### Finding the biaxial strain in the (001) plane that gives Al2GaIn2Sb5 (Cm) its wanted density

For Al2GaIn2Sb5 (Cm), we search for the biaxial strain in the (001) plane that brings the density to 5.16 g/cm³, within 0.01 g/cm³. Each run uses PET-MAD-S 1.6 in UPET. The available runs use -4.5, -3, -1.5 and 0 %, and nothing lies in between.

The search begins at 0 %, which gives 5.08 g/cm³. The current result is too low. Since stretching a crystal usually lowers its density, the next run moves to -1.5 %, which gives 5.16 g/cm³. This lies within the tolerance, so the search stops after two runs.